**A target shear modulus among crystals of four elements**

Goal: find, among 13 crystals of four elements, a crystal whose shear modulus is 71 GPa within 2 GPa. Calculations use MACE-MPA-0+D3(BJ) in MACE, one candidate at a time. Known mean nearest-neighbour distances of the candidates, taken from earlier calculations:

```
candidate    structure  mean nearest-neighbour distance (Å)
SrZr2PbO6         Amm2                                2.170
NaSbTeSe          P2/m                                2.969
Sc2TaNbO8           P2                                1.959
GaIn4Sb2As3         Cm                                2.616
ZrCdAu6S6           R3                                2.404
AlInCu2O4         C2/m                                1.904
K2BiSbO4            C2                                2.223
ZrHf2SnS8         P2/m                                2.553
ScInCu2O4         P312                                1.920
LuAl2GaO6           Cm                                1.832
AlGa3In2Sb6         Cm                                2.677
LaYAl2O6        P4/mmm                                2.022
Cs3RbAs4O8          Pm                                2.074
```

Among crystals of four elements, a larger mean nearest-neighbour distance has mostly gone with a lower shear modulus in earlier results, so the choice is made with that in mind.

1. A first calculation on K2BiSbO4 returns 20 GPa.
2. Since this falls short, a candidate with a smaller mean nearest-neighbour distance is chosen: AlInCu2O4 (1.904 Å), which returns 51 GPa.
3. The result lies below the target, so the search moves to a smaller mean nearest-neighbour distance. LuAl2GaO6, at 1.832 Å, gives 70 GPa.

Found it. This crystal meets the tolerance after three runs.